This part of the data set records a search for the strain along [0001] under uniaxial stress that brings the density of NiMoP2 (P6_3/mmc) to 6.936 g/cm³, to within 0.005 g/cm³, using calculations with LDA in VASP. The settings available for runs are -1.2, 0, +1.2 and +2.4 %, and each run uses exactly one of them.

At 0 %, the starting point, the calculation yields 6.950 g/cm³. The result up to here was too high. Given that stretching a crystal usually lowers its density, the appropriate next setting was +2.4 %, and it gave 6.898 g/cm³.

A straight line through the last two runs reaches the target at about +0.6 %. The nearest available setting is +1.2 %, and the run there gives 6.924 g/cm³. No setting met the tolerance. 0 % and +1.2 % are neighbouring settings whose results lie on either side of the target of 6.936 g/cm³, but neither comes close enough. The closer of the two is +1.2 %, with 6.924 g/cm³, and a straight line between the two results reaches the target at about +0.6 %.